Bi (R-3m): setting the mean nearest-neighbour distance through the choice of share of Bi replaced by As

Which share of Bi replaced by As brings the mean nearest-neighbour distance of Bi (R-3m) to 2.96 Å, within 0.03 Å? Calculations with PBEsol in SIESTA can answer this. It should be said that the calculations are restricted to 0, 12.5, 62.5, 87.5 and 100 %.

At 100 %, the calculation gives 2.56 Å. With the first run at the end of the available range giving a value that is too low, all remaining settings lie on one side of it. Of these, 87.5 % is tried next and gives 2.60 Å. Still short of the target, though moving the right way. A run further along, at 62.5 %, gave 2.70 Å. The direction was correct but the step too short, so I went on to 0 %, which gave 3.09 Å. Drawing a straight line through the two most recent points puts the target near 21 %, so the next run is at 12.5 %, the closest setting available, and it yields 2.97 Å. The result is within the tolerance, which ends the search after five runs.